## Search over pressure for a target lattice parameter b of Zr2TiPb3O9 (Cmmm)

For Zr2TiPb3O9 (Cmmm), I searched for the pressure that brings the lattice parameter b to 17.24 Å ± 0.02 Å. All runs used PBEsol in VASP. Calculations can be carried out at 0, 3, 6 and 12 GPa and at no other setting.

At 3 GPa, the first result was 17.33 Å. At this point the result is too high. I know that pressure usually shortens the lattice parameters, so the next setting to try is 6 GPa. It gave 17.23 Å. The result lies within the tolerance of the target, so no further runs are needed.